We look for the strain along [0001] under uniaxial stress at which Si3C (P3m1) has a volume per atom of 14.61 Å³. A difference of 0.01 Å³ is allowed. The runs use PET-OMAD-S in UPET 0.3.1. The available settings are -2.4, -1.2, 0, +1.2 and +2.4 %. Runs at any other setting are not possible.

We start at 0 %. The result is 14.50 Å³.

With the value too low, and knowing that stretching a crystal usually gives it more volume, we choose +2.4 %. This run gives 14.61 Å³. The value matches 14.61 Å³ within the tolerance, and no further run is needed.